The aim is to find the share of Ga replaced by In at which the mean nearest-neighbour distance of Al2Ga3Sb4As (Imm2) reaches 2.6579 Å, to within 0.0040 Å. This is determined from calculations with PBEsol in the unnamed plane-wave code. The settings open to calculation are limited to 0, 33.3, 66.7, 83.3 and 100 %.

Starting at 100 %, the result is 2.6830 Å. A value above the target from the first run, taken at an end of the range, leaves only one direction open. Next in that direction is 83.3 %, with a result of 2.6561 Å. That is close enough to the target of 2.6579 Å, and the search stops after two runs.